The question is at which biaxial strain in the (001) plane the minimum direct gap of BaSn2PbO6 (P4/mmm) reaches 1.938 eV, to within 0.020 eV. Calculations with VASP at the r2SCAN level are used to answer it. All structures had been relaxed beforehand at the PBE level. Calculations are, however, available only at -1.6, -0.8, 0, +0.8 and +1.6 %, so the answer must be drawn from these settings alone.

We begin at -1.6 %, which gives 2.264 eV. -0.8 % is taken next, because the first run, made at the outermost setting, returned a value that was too high and so left only one direction open. The value at -0.8 % is 2.153 eV.

A straight line through the last two runs reaches the target at about +0.75 %. The nearest available setting is +0.8 %, which gives 1.927 eV. With the target met to within the tolerance, nothing further is required.